To find the pressure at which Na3SbS4 (I-43m) has a band gap of 3.692 eV (within 0.006 eV), I did a series of GLLB-SC runs with GPAW. For the geometries, I used structures that had been relaxed with r2SCAN beforehand. I should mention that I'm limited to 0, 0.5, 1 and 2 GPa, and runs at any other setting aren't possible.

To begin with I did a run at 0 GPa and got 3.728 eV. The first run used a setting at one end of the range, and its result was too high. That leaves only the settings on one side, so I tried 0.5 GPa next, which gave 3.690 eV. That falls within the tolerance, so no further runs were needed.